Search across 13 crystals of two elements. Target minimum direct gap: 9.301 eV ± 0.300 eV. Each candidate is run with TPSS in Quantum ESPRESSO 7.5. Before this step, each structure was relaxed with r2SCAN.

Mean atomic mass, already available, per candidate:

| candidate | structure | mean atomic mass (u) |
|---|---|---|
| B2O3 | Cmc2_1 | 13.92 |
| ZnO | wurtzite | 40.69 |
| Rb2S3 | Cmc2_1 | 53.42 |
| MoN2 | P-6m2 | 41.32 |
| CdF2 | P3_121 | 50.14 |
| SiC | P3m1 | 20.05 |
| BP | zinc blende | 20.89 |
| AlP | zinc blende | 28.98 |
| BeF2 | P6_222 | 15.67 |
| CdS | wurtzite | 72.23 |
| BP | wurtzite | 20.89 |
| CdF2 | fluorite | 50.14 |
| LiBr | rock salt | 43.42 |

Guide for the selection: in earlier results for crystals of two elements, mean atomic masses and minimum direct gaps mostly move in opposite directions.

First candidate: CdF2 (fluorite). Minimum direct gap: 3.963 eV.

The result is below target, so B2O3, with a lower mean atomic mass of 13.92 u, is next. It gives 9.218 eV.

This crystal is the one the search was looking for.